### Biaxial strain in the (0001) plane and the Fermi velocity of NiSb (NiAs type)

The question addressed here is at which biaxial strain in the (0001) plane the Fermi velocity of NiSb (NiAs type) comes to 6.47 ×10⁵ m/s, allowing a deviation of 0.04 ×10⁵ m/s. Calculations with PBEsol, run in VASP, are used to answer it. Because runs are possible only at -1, 0, +1 and +2 %, any setting outside this list lies beyond what the data set can address.

The first run, at 0 %, gives 6.15 ×10⁵ m/s.

Because the value falls short of the target and the right direction cannot be told from a single run, a second run is placed at +2 %, with the result 5.67 ×10⁵ m/s.

A linear estimate from the last two runs places the target near -1.3 %, so the next run is made at the nearest available setting, -1 %. It yields 6.46 ×10⁵ m/s.

With this the search was complete, since the result is within the tolerance.